Which crystal has a minimum direct gap of 2.525 eV, within 0.100 eV? There are 14 crystals that contain tellurium to choose from. We calculate the minimum direct gap for one at a time, with HSE06 in VASP. The atomic positions and cells had already been relaxed with PBE.

We start from the mean atomic mass, which is known for all candidates:

```
candidate,mean atomic mass (u)
ZnHgTeSe (P3m1),118.1
CsLiTe2 (P6_3/mmc),98.8
ZnHgTeS (P3m1),106.4
MgZnTe2 (Cmmm),86.2
Mg5HgTe4Se2 (P3m1),82.5
Zn5Te3Se2 (R3m),86.8
SrMgTeSe (R3m),79.6
BeTe (zinc blende),68.3
Cs2LaYZn2Te6 (C2/m),115.8
Ga4Tl4TeSe6S (Amm2),108.1
Cd8Te3Se4S (P3m1),101.9
MgCd2Te2Se (P3m1),97.2
Cd5Te3Se2 (R3m),110.3
BeTe (wurtzite),68.3
```

What do earlier results tell us? For crystals that contain tellurium, the minimum direct gap is mostly smaller when the mean atomic mass is higher. We pick candidates with this in mind.

The search begins with MgZnTe2, which gives 2.379 eV.

Too low. We move to a lower mean atomic mass and choose SrMgTeSe (79.6 u). This gives 2.558 eV.

This crystal meets the target of 2.525 eV. We stop after two runs.